Target: an in-plane stress of 5.1 GPa for LaPd5 (P6/mmm), within 0.7 GPa. Variable: biaxial strain in the (0001) plane. Method: PBE in CP2K. Runs are possible only at the following settings: -3, -1.5, +1.5 and +3 %.

At -1.5 %, the first calculation yields -3.7 GPa.

The current value is too low. Since more stretching needs more tensile stress, the next run moves to +3 %, which gives 5.2 GPa.

That lies within the tolerance, so no further run is needed. Total: two runs.

Between the runs, the interpolated setting for exactly 5.1 GPa is about +2.95 %.